Candidates among crystals that contain magnesium for a specified volume per atom

The aim is to find, among 13 crystals that contain magnesium, a crystal with a volume per atom of 13.903 Å³, to within 0.700 Å³. Each candidate is calculated in turn with PBEsol in VASP 6.6.1. For guidance, here is the mean atomic mass of each candidate, known beforehand.

| candidate | structure | mean atomic mass (u) |
|---|---|---|
| MgHgS2 | P6_3mc | 72.3 |
| Mg2TiGeO6 | P4/mmm | 26.5 |
| MgCu2 | cubic Laves | 50.5 |
| BaMg2Pb | P4/mmm | 98.3 |
| Mg2Zn2Te3S | Cm | 74.3 |
| MgCuSe2 | R3m | 61.4 |
| Mg2HgSe3 | Imm2 | 81.0 |
| MgTiB4 | Pmmm | 19.2 |
| MgZrAs2 | R-3m | 66.3 |
| MgCd5SeS5 | Cm | 68.8 |
| MgCd2HgO4 | R3m | 64.2 |
| MgSnAsP | R3m | 62.2 |
| MgSnS2 | P4/mmm | 51.8 |

Earlier results for crystals that contain magnesium show that those with a higher mean atomic mass mostly have a larger volume per atom. I use this to guide the choice. I start with MgCuSe2, which gives 22.823 Å³. Above the target, so the next candidate should have a lower mean atomic mass. Mg2TiGeO6, at 26.5 u, gives 10.517 Å³. The result is below the target. Next is MgCu2, whose mean atomic mass is higher at 50.5 u. It gives 13.941 Å³. This crystal fits the requirement. Search complete.